## Which biaxial strain in the (11-20) plane gives NaScF4 (P-6) the wanted minimum direct gap

To find the biaxial strain in the (11-20) plane that gives NaScF4 (P-6) a minimum direct gap of 6.575 eV within 0.005 eV, I ran r2SCAN calculations in VASP 6.6.1. The available settings for runs are -1, 0, +1 and +2 %, and no others.

Starting at 0 % gives 6.682 eV.

Since the result is too high and a single run shows no direction, I ran −1 % next. It gives 6.684 eV.

That moved away from the target. Going to the other side, at +1 %, gives 6.637 eV.

Right direction, too short a step. Going further, to +2 %, gives 6.576 eV.

That is within the tolerance of the target, so the search ends here.